Among 14 point defects in crystals that contain silicon, we look for one with a maximum gap near the Fermi level of 1.83 eV, to within 0.08 eV. Each candidate is calculated in turn, with PBE in VASP.

Here is the distance to the site's neighbours for each candidate, taken from earlier calculations.

```
candidate  crystal structure                      defect  mean distance to neighbours (Å)
Si7Ge3                    C2   P-doped, cell of 30 atoms                           2.3574
SiC                   P6_3mc  Al-doped, cell of 48 atoms                           1.9857
Si7SnC8                   Pm                     6.25% N                           1.9320
SnSiO4                  Cmmm                      25% Ga                           2.0196
TiSi2O6                   C2                     16.7% P                           2.3181
VCoSi           half-Heusler  Fe-doped, cell of 48 atoms                           2.3376
MgZnSi2N4               P2_1                     6.25% C                           1.8211
Si3SnO8                 C2/m                     4.17% N                           1.9139
Si                   diamond   P-doped, cell of 32 atoms                           2.3500
SiS2                   I-42d                      25% As                           2.3853
ZrSiO4              I4_1/amd  Cl-doped, cell of 36 atoms                           2.0613
SiGe             zinc blende                    12.5% Ga                           2.4439
TiSiO4                    C2   P-doped, cell of 36 atoms                           2.2453
ZnSiN2                   R3m  Ga-doped, cell of 28 atoms                           1.9417
```

For point defects in crystals that contain silicon, earlier results suggest a simple rule: a larger distance to the site's neighbours mostly means a smaller maximum gap near the Fermi level. We follow it here. The first candidate is SiGe with 12.5% Ga, and its maximum gap near the Fermi level comes out as 0.35 eV. Since the result is below the target, we pick SnSiO4 with 25% Ga, with a smaller distance to the site's neighbours of 2.0196 Å. Result: 1.69 eV. By a linear estimate, the target should sit at a distance to the site's neighbours near 1.9753 Å. So we try Al-doped SiC, whose distance to the site's neighbours of 1.9857 Å is closest, and obtain 1.86 eV. That is within the tolerance, so the search is over.